### Solving for strain along [0001] under uniaxial stress: the mean nearest-neighbour distance of Al3AsP2 (P3m1)

The task: find the strain along [0001] under uniaxial stress at which Al3AsP2 (P3m1) has a mean nearest-neighbour distance of 2.3840 Å, to within 0.0008 Å. We compute with PBEsol in VASP. Runs are possible at -1, -0.5, 0, +0.5 and +1 %, and at no other setting.

The first run, at 0 %, gives 2.3899 Å.

The current result is too high. We use the fact that stretching a crystal usually moves its atoms apart and choose −1 % as the next setting. This run gives 2.3815 Å.

The linear estimate from the last two runs points to about −0.70 %. We run at −0.5 %, the closest available setting, and obtain 2.3857 Å.

The search ends without a match. Settings −1 % and −0.5 % lie next to each other and enclose the target 2.3840 Å, yet both miss the tolerance. We report −0.5 % as the closest, at 2.3857 Å, and estimate by linear interpolation that the target corresponds to about −0.70 %.